The goal is a density of 4.70 g/cm³, within 0.01 g/cm³, for Cu2SnS3 (Cc). The setting to adjust is the biaxial strain in the (100) plane, and each run uses MACE-MPA-0 in MACE 0.3.16. Keep in mind that calculations are possible at -1.6, -0.8, 0, +0.8 and +1.6 % only.

At 0 %, the first run gives 4.65 g/cm³. So far the result is too low, and it is known that stretching a crystal usually lowers its density. The search therefore continues with -0.8 % and obtains 4.70 g/cm³. This result lies within the tolerance, and the search ends here.